Sought: the strain along [010] under uniaxial stress at which TiPt3Si3Ge (Pm) has a density of 10.54 g/cm³, within 0.01 g/cm³. Calculations with MACE-MPA-0 in MACE 0.3.16. Of all settings, only -2, -1, 0, +1 and +2 % can be used for runs.

Starting at 0 %, the result is 10.48 g/cm³. Current value: too low. Because stretching a crystal usually lowers its density, the search moves to -2 % and obtains 10.55 g/cm³. The search is complete after two runs, as this result lies within tolerance.